Calculations with MACE-MPA-0, run in MACE, are used to find the strain along [1-100] under uniaxial stress that gives WMo7N8 (P-6m2) a density of 10.20 g/cm³ within 0.01 g/cm³. Only the settings -3, -2, -1 and 0 % are available for runs.

A first run is made at -1 %. It gives 10.15 g/cm³. The value obtained is too low. Physically, stretching a crystal usually lowers its density. The search accordingly proceeds to -3 %, with a result of 10.24 g/cm³. By a linear estimate from the last two runs, the target lies near -2.1 %. The closest available setting, -2 %, gives 10.20 g/cm³. The target is 10.20 g/cm³, and this result falls within the tolerance. The search ends after three runs.